**Search among crystals of three elements for a given mean nearest-neighbour distance**

Which of 13 crystals of three elements has a mean nearest-neighbour distance of 1.935 Å, within 0.040 Å? The mean nearest-neighbour distance is calculated with rev-vdW-DF2 in CP2K 2026.2, one candidate at a time.

For every candidate the mean atomic mass is known beforehand. It is given below.

| candidate | mean atomic mass (u) |
|---|---|
| TiNbN2 (I4_1/amd) | 42.2 |
| Li2AgSn (F-43m) | 60.1 |
| Sc2AlAg (F-43m) | 56.2 |
| Si4Sb3Br3 (P2_1/m) | 71.7 |
| CoPdO2 (R-3m) | 49.3 |
| SiGe2C (P-6m2) | 46.3 |
| GaAuS2 (I-42d) | 82.7 |
| Al2SeS (P-6m2) | 41.2 |
| Sr2BrN (R-3m) | 67.3 |
| MgSnSe2 (P-6m2) | 75.2 |
| LiAlO2 (R-3m) | 16.5 |
| TiWSi4 (F222) | 57.3 |
| AlBN2 (Amm2) | 16.5 |

For crystals of three elements, a higher mean atomic mass has mostly been found together with a larger mean nearest-neighbour distance in earlier results. The next candidate was selected on this basis.

1. For GaAuS2, taken first, the mean nearest-neighbour distance is found to be 2.372 Å.
2. This is too high, so a crystal with a lower mean atomic mass is taken next: Li2AgSn, with 60.1 u. It gives 2.867 Å.
3. The result for Li2AgSn moved away from the target, against the rule of thumb. The mean atomic mass is therefore not all that counts. The search is continued. Since the result is too high, LiAlO2 follows, its mean atomic mass being lower at 16.5 u. It gives 1.972 Å.

The crystal sought is therefore this one. No further candidates were examined.